At what strain along [0001] under uniaxial stress is the mean nearest-neighbour distance of Ti4AlN3 (P6_3/mmc) equal to 2.1652 Å, within 0.0010 Å? We answer with PBEsol runs in VASP. Runs are possible only at -3, -1.5, 0, +1.5 and +3 %.

A first run at +3 % yields 2.1798 Å.

The value is too high. We know that stretching a crystal usually moves its atoms apart, so 0 % is the setting to try, and it yields 2.1649 Å. This is within the tolerance, and the search stops here, after two runs.